### Finding a suitable change in volume per atom among cobalt-doped crystals that contain germanium

The aim is to find, among 11 cobalt-doped crystals that contain germanium, a crystal with a change in volume per atom of -1.55 %, allowing 0.05 %. Calculations with PBEsol in VASP are done for one candidate after another. For each candidate, the table below lists the distance to the site's neighbours obtained in earlier calculations.

| candidate | crystal structure | defect | mean distance to neighbours (Å) |
|---|---|---|---|
| Si6Ge5Sn | P3m1 | Co-doped, cell of 36 atoms | 2.248 |
| Si7Ge | R3m | Co-doped, cell of 32 atoms | 2.213 |
| PdIrGe | P4/nmm | Co-doped, cell of 24 atoms | 2.683 |
| LiTaGeO5 | C2/c | Co-doped, cell of 32 atoms | 2.021 |
| SiGe | zinc blende | Co-doped, cell of 32 atoms | 2.284 |
| SiGeSn2 | P-4m2 | Co-doped, cell of 32 atoms | 2.460 |
| Si3Ge | Cmcm | Co-doped, cell of 32 atoms | 2.216 |
| ZrPtGe | half-Heusler | Co-doped, cell of 24 atoms | 2.541 |
| Si3GeSn2 | Imm2 | Co-doped, cell of 30 atoms | 2.420 |
| Al4GeO8 | C2/m | Co-doped, cell of 26 atoms | 1.922 |
| Ni4Pd3SiGe4 | I4mm | Co-doped, cell of 24 atoms | 2.615 |

Within cobalt-doped crystals that contain germanium, earlier results link a larger distance to the site's neighbours to a smaller change in volume per atom in most cases, which offers a guide for the search. Starting with Co-doped SiGeSn2, we obtain a change in volume per atom of -0.99 %. As the value is too high, the next candidate should have a larger distance to the site's neighbours. For Co-doped PdIrGe, with 2.683 Å, the calculation gives -1.77 %. Fitting a straight line to the last two results places the target at a distance to the site's neighbours of about 2.620 Å. Among those left, Co-doped Ni4Pd3SiGe4 with 2.615 Å comes closest, and the calculation returns -1.53 %. Since this result falls within the tolerance, this is the crystal that was sought, found after three runs.